Screening of crystals of three elements for a target volume per atom

Calculations with LDA in CP2K 2026.2 are performed on one candidate at a time to find which of 11 crystals of three elements has a volume per atom of 15.234 Å³, within 0.700 Å³.

For all candidates the mean atomic mass is available beforehand, as given below.

\begin{tabular}{lr}
\hline
candidate & mean atomic mass (u) \\
\hline
MgZnSe2 (Imma) & 62 \\
MgGeN2 (P3m1) & 31 \\
AlBN2 (Pm) & 16 \\
CrBO3 (R-3c) & 22 \\
Ga2TeSe (P6\_3mc) & 87 \\
MnCoGe (P6\_3/mmc) & 62 \\
CoSnPb (Ima2) & 128 \\
YScP2 (P4/mmm) & 49 \\
CaTiO3 (R-3) & 27 \\
Zn2SeS (P4/nmm) & 60 \\
SnPb3Te4 (Cmmm) & 156 \\
\hline
\end{tabular}

The choice of candidates was guided by earlier results for crystals of three elements, according to which those with a higher mean atomic mass mostly show a larger volume per atom.

1. The first candidate is SnPb3Te4, for which a volume per atom of 31.699 Å³ is obtained.
2. The result lies above the target. Accordingly, YScP2, whose mean atomic mass of 49 u is lower, is calculated next and gives 19.619 Å³.
3. The value is too high, and CrBO3, having a lower mean atomic mass of 22 u, is therefore examined. It gives 8.291 Å³.
4. From a straight line through the last two points, the target is expected near a mean atomic mass of 39 u. Among those remaining, MgGeN2 (31 u) is nearest, and its calculation gives 11.683 Å³.

After four runs, the search was concluded without a match. A mean atomic mass between 31 u and 49 u is indicated for the sought crystal by the guiding rule and the data collected, but no untried candidate lies within that range. The nearest result was that of MgGeN2, 11.683 Å³.